# Locating a specified work function among films that contain arsenic

The task is to find which of 9 films that contain arsenic has a work function of 4.594 eV, within 0.050 eV. The work function is calculated for one candidate at a time with PBE in VASP 6.6.1.

Earlier calculations provide the mean nearest-neighbour distance for the candidates as follows.

```json
[
  {"candidate": "CoAgAs2(11-20)", "crystal structure": "P-3m1", "film": "3.8 Å", "mean nearest-neighbour distance (Å)": 2.3745},
  {"candidate": "BaCr2As2(101)", "crystal structure": "I4/mmm", "film": "11.8 Å", "mean nearest-neighbour distance (Å)": 2.6234},
  {"candidate": "NaCuAs(11-20)", "crystal structure": "P6_3/mmc", "film": "4.1 Å", "mean nearest-neighbour distance (Å)": 2.5109},
  {"candidate": "LaYAs2(001)", "crystal structure": "–", "film": "12 Å, La at the surface", "mean nearest-neighbour distance (Å)": 2.9105},
  {"candidate": "Y2GaSn2As(010)", "crystal structure": "Amm2", "film": "8.8 Å", "mean nearest-neighbour distance (Å)": 3.0005},
  {"candidate": "CeAsS(100)", "crystal structure": "P4/nmm", "film": "3.9 Å", "mean nearest-neighbour distance (Å)": 2.6554},
  {"candidate": "Cs2ZrAsP(100)", "crystal structure": "Immm", "film": "7.8 Å", "mean nearest-neighbour distance (Å)": 2.9441},
  {"candidate": "TiAlAs(010)", "crystal structure": "Fdd2", "film": "11.1 Å", "mean nearest-neighbour distance (Å)": 2.6243},
  {"candidate": "Cr2SbAs(11-20)", "crystal structure": "P-6m2", "film": "5.7 Å", "mean nearest-neighbour distance (Å)": 2.5514}
]
```

The choice of candidate follows a trend from earlier results for films that contain arsenic: where the mean nearest-neighbour distance is larger, the work function is mostly smaller.

The first candidate is TiAlAs(010), with a work function of 3.829 eV. Since the value is below the target, a crystal with a smaller mean nearest-neighbour distance is chosen next. This is CoAgAs2(11-20), at 2.3745 Å, and it gives 4.619 eV. This crystal is the one that was looked for, and the search ends after two runs.